### Determination of the strain along [100] under uniaxial stress at which Si5Sn3 (Cmm2) attains a specified volume per atom

At which strain along [100] under uniaxial stress does the volume per atom of Si5Sn3 (Cmm2) come to 25.01 Å³, to within 0.03 Å³? This is answered here by PBEsol calculations using GPAW 26.7.0. Only the settings -2, -1, 0, +1 and +2 % can be used for runs.

At 0 %, a value of 24.87 Å³ is obtained. Because stretching a crystal usually gives it more volume, a value that is too low indicates on which side the search should continue. Accordingly, +2 % is tried next, and 25.13 Å³ is obtained. From a straight line through the two latest points, the target is expected at about +1.1 %. A run at +1 %, the nearest possible setting, gives 25.01 Å³. With this result inside the tolerance, the search is complete after three runs.